Question: which of the 11 crystals that contain iron has a maximum zone-centre phonon frequency without LO shift of 232 cm⁻¹, within 7 cm⁻¹? The maximum zone-centre phonon frequency without LO shift is calculated with PET-OMat-S in UPET 0.3.1, one candidate at a time. Candidates and their known mean atomic mass:

\begin{tabular}{lr}
\hline
candidate & mean atomic mass (u) \\
\hline
FeCoNiPt (Pmm2) & 92 \\
MnFe2Co8Pt (Pmm2) & 69 \\
Fe3Ni3Pt (R3m) & 77 \\
Fe3CoPt4 (C2/m) & 126 \\
FeCoNi2 (Pmma) & 58 \\
Li2FeCoP2 (P-4m2) & 32 \\
FeNiPtMo (P4mm) & 101 \\
FeNiC2O6 (R-3) & 23 \\
Mn2FeNi12Pd (Pmmm) & 61 \\
Fe3CoCuPd (Amm2) & 66 \\
Ga4FeAgSe8 (C2) & 77 \\
\hline
\end{tabular}

Earlier results for crystals that contain iron show that those with a higher mean atomic mass mostly have a lower maximum zone-centre phonon frequency without LO shift. This guides the choice among the candidates. First, FeNiC2O6. Result: 1378 cm⁻¹. The result exceeds the target. Next: Fe3CoPt4, whose mean atomic mass is higher (126 u). Result: 236 cm⁻¹. The target is 232 cm⁻¹, and this crystal meets it. Total: two runs.